This search covers 13 crystals that contain sodium. The target is a formation energy of −1.6756 eV/atom, with a tolerance of 0.0900 eV/atom, and I calculate the candidates singly with PBEsol in the unnamed code.

Here are the known values of the mean nearest-neighbour distance for the candidates, taken from earlier calculations.

```
candidate	mean nearest-neighbour distance (Å)
NaGaTe2 (I4/mcm)	2.8312
Na2Ag3Cl5 (C2/m)	2.7298
Na3ScAs2 (Cmmm)	2.7640
Na2LiSc3N3Cl3 (Cm)	2.3255
NaScBi2Sb2 (Pm)	3.1071
NaSbO3 (R-3)	2.0602
NaLiCr2F8 (Immm)	1.9291
NaAgTe (P4/nmm)	2.9783
NaSr (CsCl type)	3.8575
NaHO (P2_1/m)	1.4164
NaNbO3 (R3c)	1.9954
NaEuHfWO6 (F-43m)	2.1285
NaLiCu2Se2 (Immm)	2.3962
```

Among crystals that contain sodium, earlier results show that a larger mean nearest-neighbour distance mostly goes with a higher formation energy. I let this guide which candidate to try.

Starting with NaLiCr2F8, I get −2.6910 eV/atom for the formation energy. The value is too low. So the next pick is Na2Ag3Cl5, whose mean nearest-neighbour distance is larger, at 2.7298 Å. It gives −0.9920 eV/atom. From a linear estimate over the last two runs, the mean nearest-neighbour distance should be about 2.4076 Å. The closest remaining candidate is NaLiCu2Se2 at 2.3962 Å, which gives −0.4694 eV/atom. For NaLiCu2Se2 the value moved the wrong way, contrary to what the rule of thumb suggests. So the mean nearest-neighbour distance does not decide everything, and I carry on. Since the result is too high, I moved to NaNbO3, whose mean nearest-neighbour distance is smaller at 1.9954 Å. The result is −2.5602 eV/atom. Drawing a straight line through the two latest results suggests a mean nearest-neighbour distance of roughly 2.1650 Å. The closest remaining crystal is NaEuHfWO6, at 2.1285 Å, which yields −2.7356 eV/atom. The result for NaEuHfWO6 moved away from the target, against the rule of thumb, so the mean nearest-neighbour distance is not all that counts. I continue the search. Since the result is too low, I moved to Na2LiSc3N3Cl3, whose mean nearest-neighbour distance is larger at 2.3255 Å. The result is −1.6312 eV/atom. This is the crystal I was looking for, so the search ends after six runs.